The goal is the share of As replaced by P that brings the density of ZnGeAs2 (I-42d) to 4.05 g/cm³, with a tolerance of 0.05 g/cm³. The runs use PET-OMat-S in UPET 0.3.1. Our setup supports runs at 0, 25, 50, 75 and 100 % only.

At 0 %, the first calculation yields 5.07 g/cm³. The first run uses a setting at the end of the available range and gives a value that is too high. Only settings on one side remain, so the next run uses 25 %, which gives 4.86 g/cm³. The direction is right, the step too small. A run further on, at 50 %, yields 4.61 g/cm³. The result moves toward the target but falls short, so we continue to 100 % and obtain 4.05 g/cm³. The result matches the target of 4.05 g/cm³ within the tolerance, and the search stops after four runs.